Tuning the volume per atom of Sc5Al3N8 (Cmm2) by share of Al replaced by In

For Sc5Al3N8 (Cmm2), the volume per atom should reach 10.061 Å³, give or take 0.080 Å³. The setting varied is the share of Al replaced by In, and each run uses PET-MAD-S 1.6+D3(BJ) in UPET 0.3.1. Runs are available only at the following settings: 0, 33.3, 66.7 and 100 %.

The first run, at 33.3 %, gives 10.647 Å³. Since the result lies above the target and one run says nothing about the trend, a second run is made at 100 %. It yields 11.653 Å³.

The step went in the wrong direction, so the search turns around to 0 %, which gives 10.074 Å³. This is close enough to 10.061 Å³, so no further runs are needed.